Which of 13 crystals of space group P-42m comes to a band gap of 1.57 eV, give or take 0.09 eV? To find out, LDA calculations in CP2K are run for one candidate at a time. Before these calculations, each structure was relaxed with PBEsol.

For each candidate, the table gives the mean atomic mass, which is known in advance.

| candidate | mean atomic mass (u) |
|---|---|
| AlGa2AsN4 | 37 |
| ScAl2BN4 | 21 |
| LaScAl4Bi2O12 | 45 |
| Co8GeN | 56 |
| AlGa6InN8 | 42 |
| AlGa2SbN4 | 43 |
| ScAl2GaN4 | 28 |
| YAl2GaN4 | 34 |
| Al2GaInN4 | 37 |
| YAlGa2N4 | 39 |
| Sc6AlInN8 | 33 |
| Al2GaSbN4 | 38 |
| Y6AlInN8 | 49 |

Earlier results for crystals of space group P-42m show that those with a higher mean atomic mass mostly have a smaller band gap, and this guides the choice of candidates. Starting with Al2GaInN4, the calculation gives 1.98 eV. As the result is too high, the search moves to a higher mean atomic mass and takes YAlGa2N4 (39 u), which comes out at 1.51 eV. With this the result falls inside the tolerance, which identifies the crystal that was looked for.